A target volume per atom among crystals that contain fluorine

Aim: among 14 crystals that contain fluorine, find one with a volume per atom of 14.2 Å³, within 0.4 Å³. Candidates are calculated one by one with PBE+U in VASP.

Known in advance for every candidate is its mean atomic mass, given here.

```
candidate    structure  mean atomic mass (u)
Rb4MgNi3F12       Cmmm                  38.5
ZrMnCu2F8          I-4                  35.4
YVF7            P2_1/m                  30.3
Eu2Mg7F18          P-1                  30.2
NaCoF3            Pnma                  27.8
CsBe3CoF9        P-6c2                  27.8
NaCo3O2F6       P2_1/c                  28.8
Li2MnF5           C2/c                  20.5
VCdAuF6          P-31c                  52.7
LiV2Cu3F12        Cmmm                  29.3
RbFe4O5F          C2/m                  37.1
CsVO2F2           Pnma                  42.3
Cs2ZrCo3F12       R-3m                  42.3
CsK2CrF6         Fm-3m                  37.7
```

In earlier results for crystals that contain fluorine, the volume per atom was mostly larger where the mean atomic mass was higher. This rule, limited to crystals that contain fluorine, informs the selection. First candidate: ZrMnCu2F8. It gives 12.6 Å³. Below the target, so the search moves to a higher mean atomic mass. Rb4MgNi3F12, with 38.5 u, gives 14.1 Å³. This crystal is the one sought. The search is complete after two runs.